Among 8 crystals that contain barium, a crystal with a band gap within 0.10 eV of 0.68 eV is sought. Each candidate is calculated in turn with WC, using FLEUR MaX-R8.1. The structures used here had been relaxed with PBE in a previous step.

Each candidate's mean atomic mass is known beforehand and is given here.

| candidate | mean atomic mass (u) |
|---|---|
| BaGa4Au3 (P4/mmm) | 125.89 |
| Ba2SnPbO6 (C2/m) | 69.66 |
| Ba2LaIrO6 (Fm-3m) | 70.18 |
| Ba2YBiO6 (Fm-3m) | 66.85 |
| BaSrO2 (R-3m) | 64.24 |
| BaPbSO2 (P4/mmm) | 81.72 |
| Ba2SnO4 (I4/mmm) | 65.34 |
| Ba2Ge (Pnma) | 115.76 |

Among crystals that contain barium, a higher mean atomic mass has mostly gone with a smaller band gap in earlier results, and the search uses this as a guide.

A first calculation for Ba2SnPbO6 gives 0.31 eV.

The value is too low, so we turn to BaSrO2, whose mean atomic mass is lower at 64.24 u. Its result is 2.59 eV.

Being above the target, this calls for a higher mean atomic mass. Ba2YBiO6, at 66.85 u, gives 1.91 eV.

For the target of 0.68 eV, the computed values and the search rule place the required mean atomic mass between 66.85 u and 69.66 u. No remaining candidate has mean atomic mass in this range, so the search was stopped after three runs. The nearest value obtained was 0.31 eV, for Ba2SnPbO6.